**A target band gap among crystals of space group R-3c**

The question is which of 13 crystals of space group R-3c reaches a band gap of 4.36 eV, to within 0.20 eV. Each candidate is calculated in turn using LDA in CP2K.

Earlier calculations provide the formation energy of each candidate, as listed below.

```
candidate  formation energy (eV/atom)
GaBO3                           -2.42
ZrHgS3                          -1.05
NaBiO3                          -1.17
YAlO3                           -3.71
LaGaO3                          -2.98
InBO3                           -2.30
Ti2O3                           -3.31
Mg3N2                           -0.85
Ca3N2                           -1.08
YGaO3                           -3.00
ZrCdS3                          -1.19
LaAlO3                          -3.66
Al2O3                           -3.39
```

The next candidate was chosen using a trend from earlier results for crystals of space group R-3c: a higher formation energy mostly goes with a smaller band gap.

The first candidate is Ca3N2, and its band gap comes out as 0.90 eV. Because this is too low, we move to a lower formation energy and calculate LaGaO3, whose formation energy is -2.98 eV/atom. This gives 3.68 eV. The last two results give a linear estimate of about -3.44 eV/atom for the formation energy. Among the candidates left, Al2O3 is closest with -3.39 eV/atom, and its result is 6.39 eV. A straight line through the last two results suggests a formation energy near -3.08 eV/atom. Of those remaining, YGaO3 (-3.00 eV/atom) is closest, and it gives 4.20 eV. The search stopped here, since this crystal gives the required value within the tolerance.